At which biaxial strain in the (110) plane does the mean nearest-neighbour distance of BaSrTiRuO6 (P4mm) come to 2.1211 Å, within 0.0010 Å? Runs with PBE in VASP were made to find out. Runs were possible only at the following settings: -2.25, -1.5, -0.75 and 0 %.

The first run, at 0 %, gave 2.1373 Å. The result up to this point was too high, and stretching a crystal usually moves its atoms apart. The search therefore went on with −1.5 %, which gave 2.1207 Å. This was close enough to 2.1211 Å, and the search was closed after two runs. Interpolation between the runs put the exact value of 2.1211 Å at about −1.464 %.